This search goes through 13 sheets that contain tantalum for an energy above the bulk of 0.422 J/m², within 0.004 J/m². LDA calculations in SIESTA treat one candidate at a time.

Known values of the mean nearest-neighbour distance, from earlier calculations:

```
candidate           form  mean nearest-neighbour distance (Å)
TaSnS4          2 layers                                 2.46
TaWS4       single layer                                 2.41
Ta2PdS6         2 layers                                 2.38
TaMoS4      single layer                                 2.41
Ta2PdSeS5       2 layers                                 2.40
TaSnSe4     single layer                                 2.60
TaNbPdS6        2 layers                                 2.39
TaSbSe4         2 layers                                 2.60
TaSe2           2 layers                                 2.58
TaMoSe4         2 layers                                 2.55
TaNbO4      single layer                                 2.01
HfTaSe4         3 layers                                 2.60
Ta2PdBr3N3  single layer                                 2.12
```

Earlier results for sheets that contain tantalum show that those with a larger mean nearest-neighbour distance mostly have a higher energy above the bulk. This guides the choice of candidate.

The first candidate is TaMoS4, with an energy above the bulk of 0.388 J/m². Below the target. TaMoSe4 has a larger mean nearest-neighbour distance, 2.55 Å, and gives 0.424 J/m². This is the crystal that was looked for, so the search ends.